# Si6Sn5 (C2/c): lattice parameter a against pressure

At what pressure does the lattice parameter a of Si6Sn5 (C2/c) equal 9.0893 Å to within 0.0100 Å? This is determined by PET-OMat-S calculations in UPET. Runs can be performed at 0, 2, 4, 6 and 8 GPa, and at no other setting.

Starting at 0 GPa, the result is 9.1747 Å. Present result: too high. Relevant relation: pressure usually shortens the lattice parameters. Next setting: 2 GPa. Result at 2 GPa: 9.1147 Å.

Right direction, insufficient step. Next run at 4 GPa: 9.0597 Å. The search ends without a setting within the tolerance. The neighbouring settings 2 GPa and 4 GPa give results on either side of 9.0893 Å. The nearest result is that of 2 GPa, 9.1147 Å. A straight line between the two results gives the target at approximately 2.9 GPa.

Every run from the preceding description appears in the table below, in sequence.

| pressure (GPa) | a (Å) |
|---|---|
| 0 | 9.1747 |
| 2 | 9.1147 |
| 4 | 9.0597 |